This entry follows a search through 12 crystals of space group Imm2 for an effective hole mass of 1.710 mₑ, within 0.060 mₑ. Each candidate is calculated in turn with revTPSS, using VASP. Earlier calculations have already provided the band gap for all candidates. They are:

```
candidate    band gap (eV)
Zn2CdHg2S5             0.7
Al3B2As3P2             0.5
Cd3TeSeS               0.7
Al3Ga2As3P2            1.4
YAlGaN3                1.4
Zr2SiGeO8              2.3
Al3In2As3P2            1.4
LaScAl2O6              3.7
MgZn2Hg2S5             1.1
Hf2SiGeO8              2.4
Zn3TeSeS               1.3
SiGeSn2O8              1.7
```

In earlier results for crystals of space group Imm2, the ones with a larger band gap have mostly had a larger effective hole mass too. We use this to pick the next candidate.

A first calculation for SiGeSn2O8 gives an effective hole mass of 1.355 mₑ. That is too low, so next comes a crystal with a larger band gap: Zr2SiGeO8, at 2.3 eV. It gives 1.728 mₑ. This crystal is the one we were after, and the search ends.